At which number of layers does the band gap of GaSe (R3m) reach 1.019 eV, within 0.040 eV? rev-vdW-DF2 calculations in VASP answer this. You can run the calculation at 1, 2, 3 and 4 layers, but at no other setting.

The run at 3 layers comes first and returns 1.134 eV. The result is above the target, and the direction to move is not yet known. A run at 2 layers gives 1.365 eV.

That moved away from the target. We switch to the other side, 4 layers, and get 1.015 eV. The result is close enough to 1.019 eV, and the search ends here.